Which of 13 crystals that contain germanium has a density of 3.253 g/cm³, within 0.300 g/cm³? I calculated the density for one candidate at a time, using PBE in GPAW 26.7.0.

Below is the mean atomic mass of each candidate, which is already known.

```
candidate    structure  mean atomic mass (u)
FeCoSiGe          P4mm                    54
GePb3            P-4m2                   174
Si2GePb3C6        P31m                    69
PdMoGe           P-62m                    92
Cr3GeN         P-42_1m                    49
Hf3GeSn2         P-6m2                   141
ZrHfTi2Ge4        Pmm2                    82
Al8Si2GeC3          Cm                    27
SrRh2Ge2        I4/mmm                    88
Ge3SnO4           Cmmm                    50
Li4SiGeS6           Cm                    27
Ti2PdPtSiGe       Pmm2                    83
Si3Ge              R3m                    39
```

For crystals that contain germanium, earlier results show a higher density mostly in those with a higher mean atomic mass. The search follows this.

1. For SrRh2Ge2, the first candidate, the result is 7.456 g/cm³.
2. Above the target. Al8Si2GeC3 has a lower mean atomic mass, 27 u, and gives 2.802 g/cm³.
3. Below the target. Cr3GeN has a higher mean atomic mass, 49 u, and gives 7.197 g/cm³.
4. The value is too high, so a lower mean atomic mass is needed. Si3Ge, at 39 u, gives 3.061 g/cm³.

This is the crystal in question. The search is finished after four runs.